Which of 11 crystals that contain phosphorus has a minimum direct gap of 0.693 eV, to within 0.050 eV? To answer this, the minimum direct gap is calculated for one candidate at a time, with LDA in GPAW with local orbitals. The crystal structures had been relaxed beforehand with another method, r2SCAN. The candidates, with their known mean atomic mass, are listed in the following table.

```
candidate          mean atomic mass (u)
GaP (zinc blende)                  50.3
AlGa3SbP3 (Pmm2)                   56.4
BeSnP2 (I-42d)                     47.4
GaInP2 (R3m)                       61.6
AlGa2P3 (P3m1)                     43.2
Ba2TlPCl2 (P-6m2)                  96.8
MgGeP2 (I-42d)                     39.7
GaAlP2 (I-42d)                     39.7
ZnCdGe2P4 (I-4)                    55.9
Al5As2P3 (C2)                      37.8
CdSiP2 (I-42d)                     50.6
```

For crystals that contain phosphorus, previous results indicate that the minimum direct gap is mostly smaller where the mean atomic mass is higher. The search makes use of this when choosing the next crystal. The search begins with MgGeP2, for which the calculation gives 1.408 eV. As the result lies above the target, the next choice is GaInP2, with a higher mean atomic mass of 61.6 u. It gives 0.540 eV. The last two results, taken on a straight line, point to a mean atomic mass of about 57.7 u. We therefore take AlGa3SbP3, whose mean atomic mass of 56.4 u is nearest, and obtain 0.676 eV. So AlGa3SbP3 is the crystal sought, with a value of 0.676 eV against 0.693 eV, found after three runs in all.